Using PET-OMAD-S as run in UPET 0.3.1, calculations are performed for Ti2Si3Ge (C2) at several values of the share of Si replaced by As until its lattice parameter c lies within 0.0010 Å of 4.9187 Å. For this question, the available settings are 0, 5.56, 8.33 and 16.67 %. Runs at any setting in between cannot be made.

Starting at 0 %, the calculation returns 4.9058 Å. The search began at one of the two extreme settings, and the value obtained there was too low. This leaves only the settings on a single side as options, and 8.33 % was run next. It gave 4.9190 Å. This result lies close enough to the target, so no further runs are needed. A closer estimate follows from interpolating between the runs, which gives about 8.14 % for exactly 4.9187 Å.